For Al4C3 (R-3m), we look for the biaxial strain in the (10-10) plane at which the volume per atom comes to 11.440 Å³ within 0.030 Å³. All runs use PBEsol and are done in SIESTA. Runs can be done at -3, -2, -1 and 0 %, but not at any setting in between or beyond.

At 0 %, the first result is 11.610 Å³.

The value we have is too high, and we know that stretching a crystal usually gives it more volume. That points us to -1 %. This run gives 11.440 Å³.

That meets the target of 11.440 Å³. The search is complete after two runs.